This section searches 11 crystals of space group P6_3/mmc for one whose volume per atom is 22.28 Å³, within 0.50 Å³. Each candidate is calculated separately with rev-vdW-DF2 in Quantum ESPRESSO 7.5.

The candidates and their known mean atomic mass are listed below.

| candidate | mean atomic mass (u) |
|---|---|
| GaP | 50 |
| HfS2 | 81 |
| BN | 12 |
| InSe | 97 |
| CrSe2 | 70 |
| RuS2 | 55 |
| TiS2 | 37 |
| GaSe | 74 |
| MoS2 | 53 |
| NbS2 | 52 |
| GaTe | 99 |

For crystals of space group P6_3/mmc, a higher mean atomic mass has in earlier results usually been accompanied by a larger volume per atom. The next candidate was selected accordingly.

The first calculation, for CrSe2, yields a volume per atom of 18.87 Å³.

The value falls short of the target. The next candidate therefore has a higher mean atomic mass: HfS2, at 81 u, which gives 22.22 Å³.

Its value lies within the tolerance, and it is thus the crystal sought.